Which of 10 films with (001) faces that contain oxygen has an electron affinity of 3.864 eV, within 0.100 eV? The electron affinity is calculated with HSE06 in VASP, one candidate at a time. The structures used here are those obtained by relaxation with r2SCAN. Values of the band gap from earlier calculations are given below for all candidates.

```
candidate    crystal structure    film  band gap (eV)
CdO(001)             rock salt  11.8 Å            1.0
PbO2(001)               rutile   3.4 Å            2.5
ScNbO4(001)               P2/c  10.1 Å            4.6
TaVO5(001)              P2_1/m  12.4 Å            1.9
TiO2(001)                 C2/m  12.5 Å            4.0
KTcO4(001)              I4_1/a   6.3 Å            4.9
BaCeO3(001)               Pnma  12.4 Å            4.0
Y2HfO5(001)               Cmcm  16.1 Å            4.2
ZrTiO4(001)               C2/m  14.4 Å            4.2
GeO2(001)             P4_12_12   5.4 Å            3.9
```

Previous results for films with (001) faces that contain oxygen relate the two properties. Those with a larger band gap mostly have a smaller electron affinity, and this directs the choice.

The first candidate is GeO2(001). Its electron affinity comes out as 5.279 eV.

This is too high, so a crystal with a larger band gap is next: KTcO4(001), with 4.9 eV. It gives 3.796 eV.

The result matches the target of 3.864 eV within the tolerance. This crystal is the one looked for.